# Finding the biaxial strain in the (010) plane that gives TaReMo2S8 (Pmm2) the wanted mean nearest-neighbour distance

Using PET-MAD-S 1.6+D3(BJ) in UPET 0.3.1, we look for the biaxial strain in the (010) plane at which the mean nearest-neighbour distance of TaReMo2S8 (Pmm2) equals 2.4187 Å to within 0.0010 Å. Keep in mind that calculations are available only at -1, 0, +1 and +2 %, so the answer has to be one of these settings.

The calculation at 0 % comes out at 2.4051 Å. So far the result is too low. Recall that stretching a crystal usually moves its atoms apart. Following that, we try +1 % next and obtain 2.4115 Å. A linear estimate from the last two points puts the target near +2.1 %. We take the closest setting, +2 %, and obtain 2.4186 Å. The result lies within the tolerance, and we are done.